Using CHGNet 0.3.0+D3(BJ) in the chgnet package, I searched for the biaxial strain in the (001) plane at which the calculated mean nearest-neighbour distance of ScAlGaN3 (I4mm) equals 2.032 Å to within 0.002 Å. Calculations can be carried out only at the following settings: -3, -2, -1 and 0 %.

I started the search at 0 %, which gave 2.017 Å.
My first run, at an end of the range of settings, fell short of the target. With every remaining setting on one side of it, I continued with -1 % and obtained 2.032 Å.
This is close enough to 2.032 Å to fall within the tolerance, so no further runs were needed.